Using GPAW with PBE0@PBE, we screen 8 crystals of 5 elements one by one for a band gap of 7.0 eV within 0.1 eV. Before these calculations, each structure was relaxed with PBEsol. The table gives the known mean atomic mass of every candidate.

| candidate | structure | mean atomic mass (u) |
|---|---|---|
| MgZnGeSnO6 | R3 | 37.7 |
| ZrHfSiGeO8 | Pm | 41.5 |
| AlGaInSb2P | C222_1 | 81.0 |
| BaSr2Al3Si3H3 | R3 | 40.1 |
| Li2H6SeSO10 | P1 | 14.5 |
| CaLiSnHO4 | P2_1 | 28.8 |
| Al4GaInSb2As4 | Cm | 69.6 |
| Zn5CdTeSeS4 | Cm | 64.5 |

Among crystals of 5 elements, a higher mean atomic mass has mostly gone with a smaller band gap in earlier results, and this guides the search.

The first candidate, CaLiSnHO4, gives 5.1 eV.

To raise the result, the next candidate has a lower mean atomic mass: Li2H6SeSO10 at 14.5 u, yielding 7.0 eV.

The search stops here: this is the crystal sought.